## Screening crystals of space group R3m for a given maximum zone-centre phonon frequency without LO shift

To find which of 9 crystals of space group R3m has a maximum zone-centre phonon frequency without LO shift of 295.57 cm⁻¹ within 20.00 cm⁻¹, we run PBEsol calculations in Quantum ESPRESSO 7.5, one candidate at a time.

The volume per atom of every candidate is already known from earlier calculations. The table below collects these values.

```
candidate    volume per atom (Å³)
MgZnSe2                      24.2
MgCd4Te3Se2                  31.6
ZnCdSe2                      25.2
ScInN2                       14.8
MgPbTeSe                     26.9
Hf2GeN4                      12.2
MgCd3SeS3                    25.0
CsPbCl3                      35.3
AlInCdO4                     12.2
```

Earlier results for crystals of space group R3m show that those with a larger volume per atom mostly have a lower maximum zone-centre phonon frequency without LO shift, which helps guide the choice here.

Starting with MgPbTeSe, the calculation gives 203.99 cm⁻¹.

The last result is too low, which points to a crystal with a smaller volume per atom. For MgZnSe2, with 24.2 Å³, we get 294.30 cm⁻¹.

It therefore matches the target of 295.57 cm⁻¹, and the search is complete.